A series of r2SCAN calculations with the unnamed code was used to identify the biaxial strain in the (11-20) plane at which the density of Rb5CuSe3 (P-62m) comes to 3.342 g/cm³, within 0.008 g/cm³. Calculations are available only at the following settings: 0, +1, +2 and +3 %.

The search started at +3 % with a result of 3.250 g/cm³. Because stretching a crystal usually lowers its density, a value that is too low indicates on which side the target lies. The next run was therefore made at +1 % and yielded 3.318 g/cm³. A straight line through the last two runs reaches the target at about +0.3 %. The nearest available setting, 0 %, gives 3.358 g/cm³. Although the target of 3.342 g/cm³ is bracketed by the results at the adjacent settings 0 % and +1 %, neither result lies within the tolerance. Of the two, 0 % comes closest, giving 3.358 g/cm³. Interpolating linearly between them places the target near +0.4 %.